# Selection from crystals of space group P2_1/m by Young's modulus

Target: a Young's modulus of 64.24 GPa within 1.00 GPa, among 9 crystals of space group P2_1/m. Each candidate was calculated individually with PBE+D3(BJ) using VASP 6.6.1.

The table below lists the mean nearest-neighbour distance of each candidate as known from earlier calculations.

```
candidate  mean nearest-neighbour distance (Å)
HfS3                                    2.3325
ZrS3                                    2.3378
HfSeS                                   2.5727
In2SeS                                  2.6215
GeSeS                                   2.4608
TiS3                                    2.2475
HfTiN2Cl2                               2.1866
PtSeS                                   2.4335
Al2SeS                                  2.3936
```

Among crystals of space group P2_1/m, a larger mean nearest-neighbour distance has mostly gone with a lower Young's modulus in earlier results, and the selection was made accordingly.

The search starts with PtSeS, which gives 108.25 GPa. The result is too high. The next candidate, In2SeS, has a larger mean nearest-neighbour distance (2.6215 Å) and gives 46.18 GPa. A straight line through the last two results puts the target at a mean nearest-neighbour distance of about 2.5668 Å. Of the remaining candidates, HfSeS (2.5727 Å) comes nearest and gives 64.48 GPa. This crystal meets the criterion, and the search stops here.